Screening crystals of space group P4/mmm that contain tin for a target mean nearest-neighbour distance

This search looks for a mean nearest-neighbour distance of 2.8432 Å, within 0.0300 Å, among 11 crystals of space group P4/mmm that contain tin. Each candidate is calculated in turn, using SevenNet-l3i5 in SevenNet 0.13.0. Candidates and their known mean atomic mass:

| candidate | mean atomic mass (u) |
|---|---|
| Ti2SnPbO6 | 51.8 |
| La6SnPb | 144.9 |
| SrCaSn2O6 | 46.1 |
| Ba2ZrSnO6 | 58.1 |
| ScTaSn2O6 | 55.9 |
| Sr2ZrSnO6 | 48.1 |
| Ba2TiSnSe6 | 91.5 |
| CsInSn2O6 | 58.1 |
| Hf2SnPbO6 | 77.9 |
| HfSnPb2O6 | 80.8 |
| Zr2SnPbO6 | 60.4 |

Among crystals of space group P4/mmm that contain tin, a higher mean atomic mass mostly goes with a larger mean nearest-neighbour distance. Earlier results show this, and the search uses it.

We start with SrCaSn2O6. It gives 2.2083 Å. Below the target, so we move to a higher mean atomic mass. Ba2TiSnSe6 has 91.5 u and gives 2.7962 Å. Too low. We pick a candidate with a higher mean atomic mass, La6SnPb (144.9 u). The result is 3.5595 Å. No crystal was found. The mean atomic mass of the wanted crystal is expected to lie between 91.5 u and 144.9 u, given the results and the rule that guided the search. None of the remaining candidates falls there. The nearest value came from Ba2TiSnSe6: 2.7962 Å. The search used three runs in total.